What biaxial strain in the (001) plane gives ZnTe (zinc blende) the strain normal to the plane we want?

We want the biaxial strain in the (001) plane at which ZnTe (zinc blende) has a strain normal to the plane of -1.1 %, to within 0.1 %, and we find it with Stillinger-Weber calculations in LAMMPS 22 Jul 2025. Only -1, -0.5, +0.5 and +1 % are available as settings for the runs.

We start at +0.5 % and get -0.5 %. With the current value too high, we can use a simple physical fact. A crystal that is stretched in a plane usually gets thinner across it. Following this, the search moves to +1 % and obtains -1.1 %. This meets the target of -1.1 % within the tolerance, so no further runs are needed. In all, the search took two runs.